# Matching a density of states near the Fermi level within crystals that contain iron

Target: a density of states near the Fermi level of 0.249 states/eV per atom ± 0.030 states/eV per atom, among 13 crystals that contain iron. Each density of states near the Fermi level is calculated individually with PBE in VASP 6.6.1. All calculations start from structures relaxed with PBEsol.

Known values of the mean atomic mass for the candidates:

```
candidate    structure  mean atomic mass (u)
Ba2NbFeO6       P4/mmm                  51.9
Mg2VFeO6        P4/mmm                  25.1
CsFe2As2        I4/mmm                  78.9
FeB               Pnma                  33.3
MnFe3Ni2Pt2       Pmmm                  91.3
FeCo6Pt         P4/mmm                  75.6
Fe2CoPd         P4/mmm                  69.3
NbFeSn2O6       P4/mmm                  48.2
ZnFeCuMo          P4mm                  70.2
FeCoB2           I-4m2                  34.1
FeCoNi6         P4/mmm                  58.4
FeCuBr4           Cmmm                  73.2
Mn2FeNi4Pt        Pmm2                  74.4
```

In earlier results for crystals that contain iron, the density of states near the Fermi level is mostly higher where the mean atomic mass is higher. The search relies on this within these crystals.

Starting with FeCoNi6, we obtain a density of states near the Fermi level of 1.256 states/eV per atom. That is too high, so a crystal with a lower mean atomic mass comes next: Mg2VFeO6, with a mean atomic mass of 25.1 u. It gives 0.275 states/eV per atom. The search therefore ends here, with this crystal as the one sought.